## Which of the crystals that contain fluorine reaches the wanted minimum direct gap

Task: among 13 crystals that contain fluorine, find one whose minimum direct gap is 1.7 eV, within 0.2 eV. The minimum direct gap comes from PBEsol calculations in the unnamed plane-wave code, done one at a time.

For each candidate, the formation energy is already known from previous calculations. The table lists these values.

```
candidate            formation energy (eV/atom)
NaBF4 (Cmcm)                             −2.976
Sc2Pb3O5F2 (I4/mmm)                      −2.419
MgZnH3F (Amm2)                           −0.736
CaSiF6 (Fm-3m)                           −3.534
Cs2PtBr3F3 (Fmm2)                        −1.654
K2Na3F5 (I4/mmm)                         −2.661
ZnSnF6 (R-3)                             −2.427
Cs2SnF6 (Fm-3m)                          −2.774
Ca4ClF7 (Pm)                             −3.675
NbGaF6 (R-3)                             −2.757
MgZrF6 (R-3)                             −3.691
MgZnAsF (P3m1)                           −1.079
ZrIn2F6 (C2/m)                           −2.795
```

The search relies on a trend seen in earlier results for crystals that contain fluorine. Those with a higher formation energy mostly have a smaller minimum direct gap.

1. The search starts with ZnSnF6, which gives 3.8 eV.
2. Too high. The search moves to a higher formation energy and takes MgZnAsF (−1.079 eV/atom). Its result is 1.1 eV.
3. A linear estimate through the last two points gives a formation energy of about −1.379 eV/atom. The nearest candidate still untried is Cs2PtBr3F3, at −1.654 eV/atom, and it gives 1.6 eV.

The result meets the target value 1.7 eV. This crystal is the one sought, found after three runs.